At which strain along [111] under uniaxial stress does the volume per atom of Li3Sb (Fm-3m) come to 16.90 Å³, within 0.02 Å³? Calculations with revTPSS in VASP are used to answer this. Results can be obtained for -1, -0.5, 0, +0.5 and +1 %, and for no setting in between or beyond.

Starting at 0 %, the result is 17.05 Å³. The last result is too high. Given that stretching a crystal usually gives it more volume, the search moves to -1 %. This setting yields 16.89 Å³. This meets the target: at -1 %, the result is 16.89 Å³, after two runs in total. From interpolation between the calculated points, 16.90 Å³ corresponds to roughly -0.938 %.